The task: find the share of Zn replaced by Cd that gives ZnS (zinc blende) a volume per atom of 19.8 Å³, within 0.3 Å³. We use AM05 in SIESTA 5.4.2. The available runs use 0, 25, 50, 75 and 100 %, and nothing lies in between.

The search begins at 100 %, which gives 25.1 Å³.

The search starts at the end of the available range, but the value there is too high. As a result, every remaining candidate lies on one side, and 50 % comes next. It yields 22.3 Å³.

From a straight line through the last two points, the target lies at about 5 %. The nearest setting, 0 %, gives 19.7 Å³.

The search ends here, since the result matches 19.8 Å³ within the tolerance.